Finding the share of Cd replaced by Zn that gives MgCdTe2 (R3m) a set lattice parameter a

At which share of Cd replaced by Zn does MgCdTe2 (R3m) reach a lattice parameter a of 4.5352 Å, within 0.0090 Å? PBEsol calculations in the unnamed code answer this. Runs are possible only at 0, 25, 50, 75 and 100 %.

At 50 %: 4.4912 Å. Too low, but which way to go is not yet known. At 100 %: 4.4045 Å.

Drawing a straight line through the last two results gives roughly 25 %. The closest setting, 25 %, yields 4.5354 Å. The target of 4.5352 Å is met within the tolerance, and the search stops here.